We want the share of Si replaced by P at which SiC (wurtzite) has a lattice parameter a of 3.0950 Å, to within 0.0004 Å. To find it we run CHGNet 0.3.0 in the chgnet package at several settings. Only 0, 4.17, 6.25 and 12.5 % are available as settings for a run.

Starting point: 12.5 %, which gives 3.0870 Å.

With the first run at an end of the range and its value too low, there is just one side left to search. Next in line is 4.17 %, giving 3.0921 Å.

Since the last step fell short, the next setting is 0 %, beyond it. It yields 3.0951 Å.

This is close enough to the target of 3.0950 Å, and the search stops after three runs.

By interpolation between the runs, 3.0950 Å exactly corresponds to about 0.14 %.

For reference, here are all the runs from this entry, in the order they were done.

```
share replaced (%)   a (Å)
12.5                3.0870
4.17                3.0921
0                   3.0951
```